Goal: among 10 crystals of space group P-3m1, one with a density of 4.578 g/cm³, within 0.200 g/cm³. Candidates run one by one with MACE-MPA-0 in MACE.

Known mean atomic mass of the candidates:

```
candidate   mean atomic mass (u)
Co2PdSi6                    43.6
Au3PdSn4                   146.5
AlInCu2Se4                  73.1
Zr3HfCr2N6                  53.3
LaSi2Ge2                    68.1
Li2GaInO4                   32.8
Ru3Mo2                      99.0
AlAuSe2                     95.5
Mg3Te2Se                    67.8
Sr3SO2                      54.5
```

In earlier results for crystals of space group P-3m1, the density is mostly higher when the mean atomic mass is higher. This is used to pick candidates. Start with LaSi2Ge2. Its density is 5.175 g/cm³. This is too high, so a crystal with a lower mean atomic mass is taken next: Sr3SO2, whose mean atomic mass is 54.5 u. It gives 4.369 g/cm³. The value lies below the target, and a candidate with a higher mean atomic mass is taken: Mg3Te2Se (67.8 u), which gives 4.574 g/cm³. This crystal meets the target of 4.578 g/cm³ within tolerance. Search ends.